## Crystals of space group P-43m with a chosen Debye temperature

Which of these 12 crystals of space group P-43m has a Debye temperature of 531.93 K, within 10.00 K? Each candidate is calculated in turn, with PBEsol in the unnamed plane-wave code.

From earlier calculations, the mean nearest-neighbour distance is known for every candidate. It is listed below.

```
candidate    mean nearest-neighbour distance (Å)
SiGe7                                      2.428
Ti4PdPt3Ge4                                2.553
V4Fe4Bi3Sb                                 2.509
Sc4PdPt3Sb4                                2.724
Hf4PdPt3Ge4                                2.634
BeCu3S4                                    2.132
Si3Ge5                                     2.408
V4Fe4BiAs3                                 2.375
MgBe7C4                                    1.912
Sc3AlN4                                    1.996
Cu3AsSe4                                   2.374
Ge3Sn5                                     2.683
```

The choice rests on earlier results for crystals of space group P-43m. In these, the Debye temperature mostly falls as the mean nearest-neighbour distance rises. Start with Si3Ge5. Result: 422.99 K. The value falls short. The choice moves to a smaller mean nearest-neighbour distance: V4Fe4BiAs3, at 2.375 Å. It gives 412.86 K. The result for V4Fe4BiAs3 moved away from the target. This goes against the rule of thumb. So the mean nearest-neighbour distance is not all that counts. The search goes on. Since the result is too low, the next candidate has a smaller mean nearest-neighbour distance. This is Cu3AsSe4, with 2.374 Å. Its result: 231.46 K. With Cu3AsSe4 the result got worse, not better. So the mean nearest-neighbour distance is not the whole story. The search continues. Since the result is too low, the next candidate has a smaller mean nearest-neighbour distance. This is Sc3AlN4, with 1.996 Å. Its result: 537.81 K. That is close enough to 531.93 K. This crystal is the answer.